**Among crystals of space group Immm: a crystal with a target volume per atom**

Which of 14 crystals of space group Immm has a volume per atom of 8.3 Å³, within 0.3 Å³? This is found by calculations with PBE in Quantum ESPRESSO, one candidate at a time. Known values of mean atomic mass are given for all candidates in the following table.

| candidate | mean atomic mass (u) |
|---|---|
| TiTaSi2 | 71.25 |
| HfSi2SnO8 | 40.11 |
| HfW3O8 | 71.50 |
| Co2MoB4 | 36.72 |
| Ni2Pd | 74.60 |
| PtRu2 | 132.41 |
| Zr3HfC3N | 62.78 |
| Zr2TiN3 | 45.39 |
| Pd2Pt | 135.97 |
| ZrTa2C3 | 81.53 |
| TaNbAl2O8 | 37.98 |
| WSn3O8 | 55.66 |
| AgAu4 | 179.15 |
| Zr2SiGe | 70.79 |

It has been found for crystals of space group Immm that, where the mean atomic mass is higher, the volume per atom is mostly larger as well. This guides the search.

First, Zr2SiGe is calculated. The result is 18.9 Å³.

Too high a value is found. Next comes Co2MoB4, whose mean atomic mass is lower, at 36.72 u. The result is 8.2 Å³.

The target of 8.3 Å³ is met by this crystal. The search stops here.